Required pressure for a given volume per atom of Ga4Sb3As (Cm)

I want to know at what pressure the volume per atom of Ga4Sb3As (Cm) comes to 28.127 Å³, within 0.060 Å³, and I determine this from MACE-MPA-0 calculations run in MACE. The settings open to me are 0, 0.5, 1, 1.5 and 2 GPa. Nothing in between can be run.

The first run, at 1.5 GPa, gives 27.483 Å³.

The value so far is too low. Since pressure lowers the volume per atom, I moved to 1 GPa, which gave 27.736 Å³.

The straight line through the last two results meets the target at about 0.23 GPa. At 0 GPa, the closest setting, the result is 28.284 Å³.

From the last two runs, a linear estimate points to about 0.29 GPa, so I chose 0.5 GPa as the nearest available setting. It gives 28.004 Å³.

I have to report that none of the settings fits. 0 GPa and 0.5 GPa are neighbours and bracket 28.127 Å³, but both are outside tolerance. Of the two, 0.5 GPa is closer at 28.004 Å³. A linear estimate between them gives about 0.28 GPa.